For FeCo (CsCl type), we search for the biaxial strain in the (001) plane that yields a maximum zone-centre phonon frequency without LO shift of 243 cm⁻¹, allowing a deviation of 1 cm⁻¹. Each trial is a calculation with PET-OMat-S in UPET 0.3.1. The calculations, however, can only be carried out at -3.6, -2.4, -1.2 and 0 %, and at no other settings.

At 0 %, the initial run gives a value of 240 cm⁻¹.

With the first setting at the end of the range giving a value that is too low, there is only one direction left in which to look. The search therefore continues with -1.2 %, which yields 244 cm⁻¹. The result is close enough to the target value of 243 cm⁻¹ to fall within the tolerance, and the search is complete after two runs.